Target for CdTe (rock salt): volume per atom of 27.011 Å³, tolerance 0.020 Å³. The setting varied is strain along [001] under uniaxial stress. Calculations use PBEsol in GPAW. The grid of settings is fixed at -0.8, 0, +0.8 and +1.6 %, so every run has to use one of these.

Run 1: -0.8 %, result 26.694 Å³. As stretching a crystal usually gives it more volume, a value that is too low calls for a step toward 0 %. That run gives 26.799 Å³. Straight-line estimate: +1.62 %. Next run at +1.6 %, the nearest available, returns 27.008 Å³. That meets the target of 27.011 Å³ within tolerance. Search closed after three runs.